Calculations with PET-OMAD-S+D3(BJ), run in UPET 0.3.1, were used to find the biaxial strain in the (100) plane that brings the density of Ba2HfTiO6 (P4/mmm) to 7.422 g/cm³, allowing a deviation of 0.020 g/cm³. Calculations for this entry are available only at -1.5, -0.75, 0, +0.75 and +1.5 %.

The first run, at 0 %, gives 7.502 g/cm³.

So far the result is too high. It is known that stretching a crystal usually lowers its density, so +0.75 % is the natural next step, and it gives 7.420 g/cm³.

This result lies within the tolerance, and the search ends.

Between the runs, the value should pass through exactly 7.422 g/cm³ at about +0.732 %.